We sought to identify which of 14 crystals that contain silicon has a minimum direct gap of 1.2 eV, to within 0.2 eV, by calculating the minimum direct gap of one candidate at a time with r2SCAN in VASP 6.6.1. The crystal structures used in these calculations had previously been relaxed with PBEsol.

The mean atomic mass of every candidate is known in advance and is given in the following table.

| candidate | structure | mean atomic mass (u) |
|---|---|---|
| Zr2SiGeO8 | P3m1 | 34.26 |
| ZnSiO3 | Ibam | 28.29 |
| Ru4Si3Ge | R3 | 70.15 |
| ZrSiO4 | F-43m | 30.55 |
| MgZnSi2O6 | Cm | 24.18 |
| HfSi3O8 | P3m1 | 32.56 |
| TiSi3O8 | C2 | 21.68 |
| WSiO5 | Pm | 41.70 |
| Mg6SiGe2 | Immm | 35.46 |
| SiC4 | R-3m | 15.23 |
| HfSiGePbO8 | Imm2 | 51.20 |
| Li2BeSiO4 | Pc | 14.37 |
| SnSiO4 | Pc | 35.13 |
| SiSn | P3m1 | 73.40 |

Among crystals that contain silicon, earlier results show that a higher mean atomic mass generally goes with a smaller minimum direct gap. This trend guided the choice of candidates. The first candidate, WSiO5, gave a minimum direct gap of 3.0 eV. Since the value was too high, HfSiGePbO8 was calculated next, its mean atomic mass of 51.20 u being higher. The result was 1.3 eV. As the value lies within the tolerance, this is the crystal sought, found after two runs.